We want the shear strain between [0001] and [1-100] at which the mean nearest-neighbour distance of LiMgGa2Ge2 (P3m1) comes to 2.6648 Å, give or take 0.0020 Å, and we are finding it with PBEsol in GPAW. Runs are only possible at 0, +2.25, +4.5 and +6.75 %.

We started at 0 % and got 2.6867 Å.

A value that is too high from the very end of the range narrows things down to one side. Our next run therefore used +4.5 %, and it returned 2.6645 Å.

That result falls inside the tolerance, which completes the search.

Between the runs, the value would hit exactly 2.6648 Å at roughly +4.44 %, going by interpolation.